Question: which biaxial strain in the (100) plane brings the volume per atom of RuAs2 (Pnnm) to 16.77 Å³, within 0.02 Å³? We use PET-OMat-S calculations in UPET 0.3.1 to find out. Only the settings -2.25, -1.5, -0.75 and 0 % can be used for the runs.

We start at -1.5 %. The result is 16.94 Å³.

With -2.25 % we get 16.78 Å³. We chose this setting because the last value was too high and stretching a crystal usually gives it more volume.

This is within the tolerance, so the search ends.